# Selecting one of the crystals of space group I4/mmm by its formation energy

Which of 8 crystals of space group I4/mmm has a formation energy of -0.4862 eV/atom, within 0.0500 eV/atom? The formation energy is calculated for one candidate at a time with PBEsol in VASP 6.6.1. Earlier calculations give the mean nearest-neighbour distance for each candidate. They are listed below.

```
candidate   mean nearest-neighbour distance (Å)
Y2CuS4                                   2.4441
Ga4Ni                                    2.4158
Ti3Cu2                                   2.6034
ScMn4Al8                                 2.5363
Mg2CuCl2O2                               2.2078
Zr2Pd                                    2.8707
Cs2AuF4                                  2.3920
CaGe4S5                                  2.6270
```

For crystals of space group I4/mmm, earlier results link mean nearest-neighbour distance and formation energy. A larger mean nearest-neighbour distance usually comes with a higher formation energy. The next candidate is chosen on this basis.

The search starts with Cs2AuF4, whose formation energy is -1.9528 eV/atom. The value is too low. So the next pick is Zr2Pd, whose mean nearest-neighbour distance is larger, at 2.8707 Å. It gives -0.4942 eV/atom. This crystal meets the target of -0.4862 eV/atom. The search stops here.